Crystals that contain arsenic with a given volume per atom

The volume per atom of 12 crystals that contain arsenic is calculated one by one with r2SCAN+D3(BJ) in GPAW 26.7.0 until one comes to 25.6 Å³ within 0.4 Å³.

Known values of mean atomic mass for all candidates:

<table>
<tr><th>candidate</th><th>structure</th><th>mean atomic mass (u)</th></tr>
<tr><td>Ga3AsP2</td><td>P3m1</td><td>57.67</td></tr>
<tr><td>GaInAsP</td><td>R3m</td><td>72.61</td></tr>
<tr><td>Al4As3P</td><td>Pmm2</td><td>45.46</td></tr>
<tr><td>Cd2AsCl</td><td>R3m</td><td>83.80</td></tr>
<tr><td>Cd2AsBr</td><td>R3m</td><td>94.91</td></tr>
<tr><td>AlGa2As3</td><td>I-4m2</td><td>65.20</td></tr>
<tr><td>AlGaSbAs</td><td>R3m</td><td>73.35</td></tr>
<tr><td>In3AsP2</td><td>Imm2</td><td>80.22</td></tr>
<tr><td>Na3AsS4</td><td>I-43m</td><td>34.02</td></tr>
<tr><td>AlGaInAs3</td><td>P3m1</td><td>72.72</td></tr>
<tr><td>As2TeC2</td><td>P-3m1</td><td>60.29</td></tr>
<tr><td>Cd2AsI</td><td>R3m</td><td>106.66</td></tr>
</table>

Earlier results for crystals that contain arsenic show that those with a higher mean atomic mass mostly have a larger volume per atom. This trend guides the choice of candidates, and it applies only to crystals that contain arsenic.

The search begins with Cd2AsBr, whose volume per atom comes out at 30.5 Å³.

The next candidate, AlGaInAs3, has a lower mean atomic mass of 72.72 u and gives 24.3 Å³.

The last two results, joined by a straight line, point to a mean atomic mass of about 77.37 u. Of the remaining crystals, In3AsP2 (80.22 u) is nearest, with 26.2 Å³.

Linear estimate: a mean atomic mass of about 77.85 u. The nearest remaining candidate, AlGaSbAs (73.35 u), gives 25.4 Å³.

This matches the target of 25.6 Å³ within the tolerance, so the crystal is the one looked for.